Our question: at what biaxial strain in the (10-10) plane does the minimum direct gap of LuYAl2O6 (P-3m1) reach 4.702 eV, within 0.008 eV? We answer it with r2SCAN calculations in VASP. Runs are possible at -2, -1, 0, +1 and +2 %, and at no other setting.

First try: +1 %. This gives 4.575 eV. That is too low. One run does not tell us which way to go. So we make a second run, at -1 %. It gives 4.682 eV. We are closer, yet not there. Going further, to -2 %, we get 4.723 eV. No setting reaches the target. The target of 4.702 eV lies between the results for -2 % and -1 %, which are neighbours, but neither is within the tolerance. The closest is -1 %, with 4.682 eV. A straight line between the two results reaches the target at about -1.5 %.

All runs are collected in the following table. They appear in the order in which they were done.

| strain (%) | minimum direct gap (eV) |
|---|---|
| 1 | 4.575 |
| -1 | 4.682 |
| -2 | 4.723 |